## Search among crystals of space group R-3m that contain nickel for a given density of states near the Fermi level

Which of the 11 crystals of space group R-3m that contain nickel has a density of states near the Fermi level of 0.983 states/eV per atom, within 0.030 states/eV per atom, is found by calculating candidates in turn with PBEsol in VASP. The following table lists the volume per atom of each candidate, known from earlier calculations.

| candidate | volume per atom (Å³) |
|---|---|
| Ni2Cu2Ir | 11.749 |
| ZrNiSi4 | 15.428 |
| NiGe | 12.800 |
| Al4Ni3Cu | 11.985 |
| Mn2GaTlNi4 | 12.684 |
| TiNiSi4 | 14.449 |
| CrNi3 | 10.529 |
| Ta2Al3Ni | 14.497 |
| Mn2GaNi4Pb | 12.881 |
| HfNiSi4 | 15.240 |
| Fe3Ni | 11.023 |

Earlier results for crystals of space group R-3m that contain nickel show that those with a larger volume per atom mostly have a lower density of states near the Fermi level. This guides the choice of the next candidate. The first candidate is CrNi3. Its density of states near the Fermi level comes out at 1.501 states/eV per atom. The value is above the target. The next candidate, NiGe, has a larger volume per atom of 12.800 Å³ and yields 0.665 states/eV per atom. The linear estimate from the last two results is a volume per atom of about 11.936 Å³. The closest remaining candidate is Al4Ni3Cu, at 11.985 Å³, which gives 0.335 states/eV per atom. Against expectation, Al4Ni3Cu moved the result away from the target. The volume per atom alone does not determine the outcome. The search goes on. To raise the result, Fe3Ni is taken next, with a smaller volume per atom of 11.023 Å³. It gives 1.001 states/eV per atom. This is the crystal that was looked for. The search took four runs.